# Which share of Si replaced by Ti brings HfSiC2 (P3m1) to the set density

Target: a density of 7.980 g/cm³ for HfSiC2 (P3m1), within 0.010 g/cm³, to be reached by adjusting the share of Si replaced by Ti. Runs use LDA in Quantum ESPRESSO 7.5. Runs are possible only at 0, 33.3, 66.7 and 100 %.

First run at 100 % gives 8.010 g/cm³.

Since the first run was at the end of the range and already came out too high, the search can move in one direction only. 66.7 % gives 7.942 g/cm³. Search ends without a match. 7.980 g/cm³ lies between the results of the neighbours 66.7 % and 100 %, yet both miss the tolerance. 100 % comes closest at 8.010 g/cm³, and linear interpolation puts the target near 85 %.